The aim is to find, among 8 point defects in crystals that contain arsenic, one with a change in volume per atom of 0.835 %, within a tolerance of 0.080 %. The calculations use r2SCAN in the unnamed plane-wave code and are done one candidate at a time. Earlier calculations give the distance to the site's neighbours for every candidate, as shown in the following table.

```
candidate    crystal structure                      defect  mean distance to neighbours (Å)
GaIn2As3                  Imm2  Si-doped, cell of 30 atoms                           2.4975
CdSiAs2                  I-42d  Se-doped, cell of 32 atoms                           2.6149
MgGeAs2                  I-42d  Se-doped, cell of 32 atoms                           2.6324
CuGe2As3                    Cc  Si-doped, cell of 36 atoms                           2.3965
YAlAsP                    Pmm2                      25% Si                           2.3747
Ga4In2As3P3                 P1  Al-doped, cell of 36 atoms                           2.4359
NbSiAs                  P4/nmm  Al-doped, cell of 24 atoms                           2.8277
Ga4In3As2P5                 Cm   S-doped, cell of 28 atoms                           2.5161
```

Among point defects in crystals that contain arsenic, a larger distance to the site's neighbours has mostly gone with a larger change in volume per atom in earlier results. We use this to pick the next candidate.

1. First we calculate YAlAsP with 25% Si, which gives -1.527 %.
2. Too low. Moving to a larger distance to the site's neighbours, the search takes Se-doped MgGeAs2, at 2.6324 Å, which returns 1.561 %.
3. A straight line through the two latest results meets the target at a distance to the site's neighbours of about 2.5718 Å, so the next candidate is Se-doped CdSiAs2, at 2.6149 Å. It yields 0.884 %.

So this is the crystal that was looked for, and no further candidates need to be checked.